# The minimum optical phonon frequency of HfMoN2 (P-6m2) and the pressure needed to hit the target

The question was what pressure brings the minimum optical phonon frequency of HfMoN2 (P-6m2) to 165.0 cm⁻¹, give or take 0.6 cm⁻¹. I searched for the answer with PBEsol in VASP. The settings available to me are 0, 3, 6, 9 and 12 GPa, and nothing in between.

The first calculation was at 0 GPa. It came out at 156.3 cm⁻¹. The value from my first run was too low, and that run had used the last setting available in that direction. That left one side only, so I tried 3 GPa and got 159.2 cm⁻¹.

A straight line through the last two runs reaches the target at about 9.0 GPa. The nearest setting I could use was 9 GPa, and it gave 164.7 cm⁻¹. That falls within the tolerance, so I did not need further runs. It took three runs in all.